This section looks for a maximum instantaneous d-shell moment of 1.81 μB, within 0.01 μB, among 8 crystals that contain selenium. We compute the maximum instantaneous d-shell moment of each candidate separately, with PBEsol+DMFT in w2dynamics 1.1.5 on the bands of Quantum ESPRESSO 7.5. The crystal structures had been relaxed with rVV10 before these calculations. DMFT describes the paramagnet at 600 K.

The maximum lasting d-shell moment of each candidate is known from earlier calculations. The values are listed below.

```
candidate  structure  max. lasting moment of a d shell (μB)
ZnCoSe2        P-4m2                                    2.8
Ti3Te5Se          R3                                    0.1
MoSe3           Cmcm                                    0.2
HfVSe2S2        P3m1                                    1.1
VSe2       CdI2 type                                    0.7
HfVSe4         P-3m1                                    1.1
Mo3Te5Se          R3                                    0.1
HfVSe2S2       P-3m1                                    1.1
```

Earlier work on crystals that contain selenium shows a trend. A larger maximum lasting d-shell moment mostly comes with a larger maximum instantaneous d-shell moment. The next candidate is chosen with this in mind.

The search begins with HfVSe2S2 (P-3m1), which gives a maximum instantaneous d-shell moment of 1.98 μB. Since the result is too high, VSe2 comes next. Its maximum lasting d-shell moment of 0.7 μB is smaller. The calculation gives 1.95 μB. The result is too high. We turn to a smaller maximum lasting d-shell moment and choose MoSe3 (0.2 μB). It yields 1.81 μB. This is the crystal that was looked for. The search took three runs.